# Finding the biaxial strain in the (10-10) plane that gives HgS (P3_221) its desired band gap

Calculations with HSE06@PBE, performed in GPAW 26.7.0, are used to locate the biaxial strain in the (10-10) plane at which HgS (P3_221) has a band gap of 1.902 eV, within 0.008 eV. The geometries were not optimised in these calculations but taken from an earlier relaxation with PBE+D3(BJ). Within this study, a crystal can be computed at -2.25, -1.5, -0.75 and 0 % only.

Starting at 0 % gives a value of 1.953 eV.

With the extreme setting of the first run giving too high a result, every remaining candidate lay on a single side of it. Of these, -0.75 % was tried next, and the calculation returned 1.901 eV.

The result falls within the tolerance, which concludes the search.

If the value is interpolated between runs, 1.902 eV itself corresponds to roughly -0.736 %.